Of 11 films that contain sulfur, which reaches an electron affinity of 3.660 eV, within 0.080 eV? Calculations with r2SCAN in GPAW answer this, one candidate at a time. For each candidate, the band gap from earlier calculations is:

| candidate | crystal structure | film | band gap (eV) |
|---|---|---|---|
| PbS(110) | rock salt | 8.3 Å | 1.61 |
| BaNa2S2(11-20) | P-3m1 | 6.8 Å | 2.50 |
| CsGaS2(001) | C2/c | 11.0 Å | 3.25 |
| Cd3SeS2(110) | Cmc2_1 | 6.3 Å | 2.32 |
| Cd2SeS(100) | Pmn2_1 | 8.4 Å | 1.92 |
| KSbS2(001) | C2/c | 8.8 Å | 1.61 |
| CdS(11-20) | wurtzite | 4.1 Å | 2.72 |
| KBiS2(11-20) | R-3m | 8.3 Å | 2.37 |
| MgCdS2(11-20) | R-3m | 11.4 Å | 1.32 |
| Cu2GeS3(010) | Cc | 16.7 Å | 0.68 |
| CuAgS(010) | Cmcm | 6.7 Å | 0.75 |

The choice is guided by earlier results for films that contain sulfur: a larger band gap usually comes with a smaller electron affinity.

The search starts with CsGaS2(001), which gives 2.287 eV.

The value lies below the target, so Cd2SeS(100) is chosen for its smaller band gap, 1.92 eV. It yields 4.194 eV.

Drawing a straight line through the two most recent results points to a band gap of roughly 2.29 eV. Among the candidates left, Cd3SeS2(110) lies closest, at 2.32 eV, and its calculation returned 3.928 eV.

Following a linear estimate, the target should lie at a band gap of about 2.72 eV. No remaining crystal is closer to this than CdS(11-20), at 2.72 eV. Its result is 3.685 eV.

The result is within the tolerance. This crystal is the one sought, found after four runs.